Searching crystals that contain hafnium for a target density of states near the Fermi level

Using LDA in GPAW, the density of states near the Fermi level was computed candidate by candidate to find, among 11 crystals that contain hafnium, one at 0.70 states/eV per atom within 0.02 states/eV per atom. Structural relaxation had been performed beforehand with PBEsol. Each candidate is listed below together with its known mean atomic mass.

| candidate | mean atomic mass (u) |
|---|---|
| KLaHfNbO6 (F-43m) | 54.54 |
| ZrHfSi2 (Pmmm) | 81.47 |
| Zr3HfSi4 (Pm) | 70.56 |
| ZrHf2C3 (I4/mmm) | 80.71 |
| HfSnSe4 (R-3m) | 102.18 |
| Zr3HfN4 (Cmmm) | 63.52 |
| HfTaCN (R3m) | 96.36 |
| ZrHfWN3 (P3m1) | 82.60 |
| HfCr (WC type) | 115.24 |
| Hf2NiRu (P4/mmm) | 129.19 |
| ZrHf2C3 (P-3m1) | 80.71 |

For crystals that contain hafnium, earlier results indicated that the density of states near the Fermi level was mostly higher when the mean atomic mass was higher. The choice of candidates followed this trend.

The calculation for ZrHfSi2, the first candidate, yielded 0.45 states/eV per atom. Since the value fell short of the target, the next candidate was chosen with a higher mean atomic mass. The calculation for HfSnSe4 (102.18 u) yielded 0.35 states/eV per atom. The result for HfSnSe4 moved away from the target, contrary to the rule of thumb, so the mean atomic mass did not determine the outcome alone. The search continued. To raise the result, we selected Hf2NiRu, whose mean atomic mass of 129.19 u was higher, and obtained 0.69 states/eV per atom. The result met the target of 0.70 states/eV per atom within the tolerance, and this crystal was taken as the one sought.